### Matching a required change in volume per atom within a set of antimony-doped crystals

Calculations with PET-OMAD-S in UPET were run on one candidate at a time to find which of 10 antimony-doped crystals had a change in volume per atom of 1.377 %, within 0.050 %. Earlier calculations had already given distance to the site's neighbours for every candidate. These values are listed below.

| candidate | crystal structure | defect | mean distance to neighbours (Å) |
|---|---|---|---|
| Ta2O2F3 | C2/c | Sb-doped, cell of 28 atoms | 2.4383 |
| Si5Ge3C2 | R3m | Sb-doped, cell of 30 atoms | 2.5594 |
| ZnSiAs2 | I-42d | Sb-doped, cell of 32 atoms | 2.6096 |
| TaNbMo4P6 | Cm | Sb-doped, cell of 24 atoms | 2.6425 |
| Al2Ga2AsPN2 | P2 | Sb-doped, cell of 32 atoms | 2.5238 |
| HfCdAu2Sn2 | R3m | Sb-doped, cell of 24 atoms | 3.0953 |
| Si3Ge2 | Cm | Sb-doped, cell of 30 atoms | 2.5929 |
| ZnCdSeS | P3m1 | Sb-doped, −1.5% biaxial strain in the (0001) plane, cell of 36 atoms | 2.6503 |
| Ni3Si | Cu3Au type | Sb-doped, cell of 32 atoms | 2.5406 |
| Nb4As3P | Cm | Sb-doped, cell of 48 atoms | 2.6871 |

Earlier results for antimony-doped crystals showed that those with a larger distance to the site's neighbours mostly had a smaller change in volume per atom. This guided the choice of candidates.

1. The first calculation, for Sb-doped ZnSiAs2, gave 2.238 %.
2. The value was too high. The search moved to a larger distance to the site's neighbours with Sb-doped Nb4As3P (2.6871 Å), which gave 1.349 %.

The tolerance was met with this crystal, and the search ended.